At what strain along [001] under uniaxial stress does the mean nearest-neighbour distance of Sr2TiSnO6 (I4/m) reach 2.094 Å, to within 0.001 Å? We answer this with calculations using PET-OMAD-S in UPET 0.3.1. We can carry out runs at 0, +1, +2 and +3 % and at no other settings.

Starting at 0 %, we find 2.088 Å. So far the value is too low. Physics gives a clear hint here: stretching a crystal usually moves its atoms apart. Following that hint, we move to +2 % and obtain 2.094 Å. The search is finished, since this value is close enough to 2.094 Å. It took two runs.